The aim is to find the biaxial strain in the (0001) plane for which Na3Sb (P6_3/mmc) has a strain normal to the plane of 0.23 %, with a tolerance of 0.02 %. Each run is a calculation with PBE+D3(BJ) in the unnamed code. Keep in mind that runs exist for -1.5, -0.75, +0.75 and +1.5 % only.

Starting at -0.75 %, we obtain 0.11 %. The value so far is too low. Since a crystal that is stretched in a plane usually gets thinner across it, the next run moves to -1.5 %, which gives 0.24 %. This is within the tolerance, so the search stops here.